# Matching a target minimum direct gap among crystals of space group P4/mmm that contain bromine

Among 13 crystals of space group P4/mmm that contain bromine, one with a minimum direct gap of 1.81 eV, within 0.10 eV, was sought. Candidates were calculated one after another with PBEsol, using VASP 6.6.1.

The formation energy of each candidate, known from earlier calculations, was as follows.

```
candidate,formation energy (eV/atom)
Cs2IBr,-1.79
Cs2ZnPbBr6,-1.35
Cs2YAgBr6,-1.67
Cs3RbIBrCl2,-1.86
K3BaSe2Br,-1.47
CsAgPb2Br6,-0.85
Cs2CdPbBr6,-1.38
Rb5PBr2,-0.88
RbIBr2,-0.94
Na2BrCl,-1.74
SrLi4Se2Br2,-1.48
Cs3NaIBrCl2,-1.74
CsRbPb2Br6,-1.37
```

The search was guided by a trend seen earlier for crystals of space group P4/mmm that contain bromine: where the formation energy was higher, the minimum direct gap was mostly smaller. Cs3NaIBrCl2 was calculated first. Its minimum direct gap was 3.57 eV. A candidate with a higher formation energy was needed because the result was too high. Cs2ZnPbBr6, with -1.35 eV/atom, gave 1.84 eV. The search ended here, since this was the crystal that had been sought.